The aim is to find which of 8 crystals of space group P2_1 has a minimum direct gap of 4.9 eV, within 0.1 eV, calculating one candidate at a time with HSE06@PBE in GPAW. As input, the calculations used structures previously relaxed with PBE.

For all candidates the mean atomic mass is known in advance, as the table shows.

| candidate | mean atomic mass (u) |
|---|---|
| CsAsH2O4 | 34.23 |
| ZnTl2Br4 | 113.39 |
| CsPH2O4 | 28.74 |
| LuTaO4 | 69.99 |
| MgI2O6 | 41.57 |
| CsBiP2Se6 | 87.77 |
| Hf2S3O | 78.19 |
| Al2GaAsN2 | 37.77 |

Guiding the choice is a rule from earlier results for crystals of space group P2_1: as mean atomic mass rises, minimum direct gap mostly falls.

The search begins with ZnTl2Br4, which gives 4.4 eV.

Since the result is too low, CsBiP2Se6 is chosen next for its lower mean atomic mass of 87.77 u, and it gives 2.8 eV.

Contrary to the rule of thumb, the value for CsBiP2Se6 lies further off, so mean atomic mass does not settle everything. The search goes on from here. Since the result is too low, MgI2O6 is chosen next for its lower mean atomic mass of 41.57 u, and it gives 4.9 eV.

That matches 4.9 eV closely enough, so the search stops after three runs.